The question is which of 15 crystals of space group R-3m that contain oxygen reaches a band gap of 7.16 eV, with a tolerance of 0.20 eV. Candidates are calculated individually with HSE06@PBE in GPAW 26.7.0. The crystal structures were relaxed with LDA before these calculations.

The mean atomic mass is already known for every candidate and is listed below.

```
candidate	mean atomic mass (u)
Cs2CdSe2O6	57.5
K2CdSe2O6	40.4
NaAlO2	20.5
SrCdO2	58.0
MgZnO2	30.4
NaLaO2	48.5
Rb2Sn2O3	65.2
LiAlO2	16.5
AlAgO2	41.7
RbKGe2O3	45.4
Na2CdSe2O6	37.5
BaSrZnMoO6	48.2
RbKSn2O3	58.6
Rb2CdSe2O6	48.8
KLaO2	52.5
```

The candidates are crystals of space group R-3m that contain oxygen. For such crystals of space group R-3m that contain oxygen, earlier results link a higher mean atomic mass with a smaller band gap in most cases. The choice relies on this link.

SrCdO2 is calculated first and gives 3.35 eV. To bring the value up, MgZnO2 is calculated next, with a lower mean atomic mass of 30.4 u. It yields 4.81 eV. The result is too low, so the next candidate has a lower mean atomic mass: LiAlO2, at 16.5 u. It gives 8.70 eV. On a linear estimate, the target corresponds to a mean atomic mass of about 22.0 u. Among the candidates not yet tried, NaAlO2 is closest with 20.5 u. Its result is 7.13 eV. The result matches the target of 7.16 eV within the tolerance, so this crystal is the one sought.